We sought to identify which of 12 crystals of space group Cm has a minimum direct gap of 0.60 eV, to within 0.10 eV, by calculating the minimum direct gap of one candidate at a time with PBE in GPAW.

Values of volume per atom for each candidate, taken from earlier calculations, are listed below.

```
candidate     volume per atom (Å³)
Ge2Sb2S5                      25.0
Zn4SeS3                       20.9
Si9Ge5                        21.6
Ge2Sb2Te3Se2                  30.6
ZnCd3Te4                      34.2
Si9Sn                         21.8
MgZn3O4                       12.3
Zr2HfGeO8                     13.6
AlGa7As8                      23.9
GeSnTe2                       30.4
Rb2K2Se3S3                    32.3
Al2B3N5                        9.0
```

Earlier data for crystals of space group Cm suggest that the volume per atom and the minimum direct gap vary in opposite directions: where the volume per atom is larger, the minimum direct gap is mostly smaller. The choice of candidates followed this pattern.

We began with Zn4SeS3, for which the minimum direct gap was calculated to be 1.66 eV. The result lies above the target. The next candidate, GeSnTe2, has a larger volume per atom (30.4 Å³) and gave 0.46 eV. To raise the value, a candidate with a smaller volume per atom was selected. AlGa7As8, with 23.9 Å³, gave 0.31 eV. AlGa7As8 did not follow the expected trend and moved the result away from the target. Since the volume per atom evidently does not account for everything, further candidates were calculated. Since the value was too low, Si9Sn was calculated next, its volume per atom of 21.8 Å³ being smaller. The result was 0.57 eV. This crystal thus satisfies the target of 0.60 eV and concludes the search.